### Searching among crystals that contain carbon for a given elastic constant C11

Which of 9 crystals that contain carbon reaches an elastic constant C11 of 598 GPa, within 10 GPa, is settled by calculation. With PBEsol in the unnamed code, the candidates are treated one at a time.

Earlier calculations give the formation energy of every candidate. These values are collected in the following table.

```
candidate         formation energy (eV/atom)
Nb5CN4 (I4/m)                        −1.0855
HfNbCN (I4_1md)                      −1.2144
Ge3C5 (P-43m)                         0.6661
HfMoCN (P3m1)                        −0.7023
V2AlC (R3m)                          −0.5705
HfTaAlC (P-6m2)                      −0.6736
Zr4P4C (I4/mmm)                      −0.5307
TaNb2WC2 (P3m1)                      −0.4855
Nb4WC2N3 (P-6m2)                     −0.9095
```

Among crystals that contain carbon, a higher formation energy has mostly gone together with a lower elastic constant C11 in earlier results, and the search makes use of this. We begin with HfMoCN and obtain 523 GPa. To bring the value up, we move to a lower formation energy and take Nb4WC2N3, at −0.9095 eV/atom. The calculation gives 577 GPa. A straight line through the last two points meets the target at a formation energy of about −0.9901 eV/atom. The nearest candidate left, Nb5CN4 with −1.0855 eV/atom, gives 592 GPa. This crystal is therefore the one we were looking for.